Here the search runs over crystals, not settings: 11 crystals that contain selenium, each calculated in turn with r2SCAN in the unnamed plane-wave code, until one has a mean nearest-neighbour distance of 2.7746 Å within 0.0500 Å.

For guidance we use the mean atomic mass, which is known for all candidates:

| candidate | structure | mean atomic mass (u) |
|---|---|---|
| CdHg2Te2Se | P3m1 | 141.3 |
| Mg2Zn2HgSe5 | I-4m2 | 77.5 |
| ZrSn3Se8 | R-3m | 89.9 |
| LiGa2AgSe4 | I-4 | 71.3 |
| Li2SeC2SN2 | P1 | 22.1 |
| CuAg2SeC3S2N3 | Cm | 41.7 |
| BaSe2 | C2/c | 98.4 |
| Zn2InCuSe4 | I-42m | 78.1 |
| CaAlGaSe4 | I-4 | 64.7 |
| CdAg2SnSe4 | I-42m | 95.3 |
| Ba2HfSe4 | I4/mmm | 109.9 |

Among crystals that contain selenium, a higher mean atomic mass mostly goes with a larger mean nearest-neighbour distance, according to earlier results. This helps us choose.

1. Starting with Li2SeC2SN2, we get a mean nearest-neighbour distance of 1.4951 Å.
2. Since the value is too low, the next candidate has a higher mean atomic mass: Ba2HfSe4 with 109.9 u, giving 2.7881 Å.

This crystal meets the target within the tolerance, and the search ends after two runs.